### Screening of films with (001) faces that contain carbon for a chosen surface energy

This search covers 12 films with (001) faces that contain carbon. It looks for a surface energy of 1.2 J/m², within 0.1 J/m². Each run is a PBE calculation in VASP 6.6.1 for a single candidate. Input data: the mean nearest-neighbour distance of each candidate, from earlier calculations.

| candidate | crystal structure | film | mean nearest-neighbour distance (Å) |
|---|---|---|---|
| VC(001) | rock salt | 18.8 Å | 2.0371 |
| TiC(001) | rock salt | 13.0 Å | 2.1263 |
| Hf2TaC3(001) | I4/mmm | 20.6 Å | 2.2393 |
| ZrTa2C3(001) | Immm | 9.6 Å | 2.2151 |
| HfTa2C3(001) | Immm | 9.6 Å | 2.2124 |
| Hf5CN4(001) | I4/m | 9.1 Å | 2.1819 |
| HfC(001) | rock salt | 4.7 Å | 2.2075 |
| SrCO3(001) | Pnma | 12.7 Å | 1.5494 |
| TaC(001) | rock salt | 4.5 Å | 2.1582 |
| Li2CO3(001) | C2/c | 11.5 Å | 1.4967 |
| TiTa2C3(001) | Immm | 18.8 Å | 2.1805 |
| Ag2CO3(001) | P2_1/m | 15.0 Å | 1.5889 |

Earlier results cover films with (001) faces that contain carbon. Within this group, the surface energy is mostly higher when the mean nearest-neighbour distance is larger. This trend guides the next choice. The first calculation is for Ag2CO3(001). The result is 0.3 J/m². The result falls short. The search moves to a larger mean nearest-neighbour distance. The candidate is TiC(001), at 2.1263 Å. The result is 1.6 J/m². By a straight line through the last two points, the target needs a mean nearest-neighbour distance of about 1.9609 Å. Of the remaining crystals, VC(001) is closest with 2.0371 Å. It yields 1.2 J/m². This crystal is the one sought. The search ends after three runs.